This study searches for the biaxial strain in the (001) plane that brings the mean nearest-neighbour distance of MnGa4 (Im-3m) to 2.4427 Å, to within 0.0020 Å, using PBE calculations in VASP 6.6.1. Only the settings 0, +1.2, +2.4 and +3.6 % were available for the runs.

We start at 0 %, where the calculation yields 2.4297 Å. At this point the result is too low. It is known that stretching a crystal usually moves its atoms apart. This points the search toward +1.2 %, where the value is 2.4430 Å.

That value is close enough to the target of 2.4427 Å, and no further runs are needed. By interpolation between the results, a value of exactly 2.4427 Å corresponds to about +1.17 %.